Among 8 films with (10-10) faces, which one has a maximum atomic spin moment of 2.1 μB, to within 0.1 μB? Each candidate is calculated in turn with PBEsol, using GPAW.

Earlier calculations give the density of states near the Fermi level of each candidate, as listed in the table below.

| candidate | crystal structure | film | DOS within 0.2 eV of the Fermi level (states/eV per atom) |
|---|---|---|---|
| MnFe2(10-10) | P-3m1 | 6.8 Å | 1.24 |
| MnPdGe(10-10) | P-62m | 16.3 Å | 0.42 |
| Fe2Si(10-10) | P-3m1 | 6.7 Å | 0.84 |
| Mn3FeTe4(10-10) | P-3m1 | 3.5 Å | 0.80 |
| CoPdSn2(10-10) | P-3m1 | 3.4 Å | 1.19 |
| Mn3Sb2As(10-10) | – | 10 Å, As at the surface | 0.62 |
| MnSb(10-10) | – | 10 Å, Sb at the surface | 0.68 |
| Fe5Ge3Pb2(10-10) | – | 7 Å, Pb at the surface | 0.92 |

Previous work on films with (10-10) faces shows that a higher density of states near the Fermi level mostly comes with a smaller maximum atomic spin moment, which gives us a sensible order in which to try the candidates.

For CoPdSn2(10-10), the first candidate, the calculated maximum atomic spin moment is 1.0 μB. This is too low, so the next candidate should have a lower density of states near the Fermi level: Fe2Si(10-10), with 0.84 states/eV per atom. It gives 2.2 μB. This is the crystal we were looking for, so the search stops here.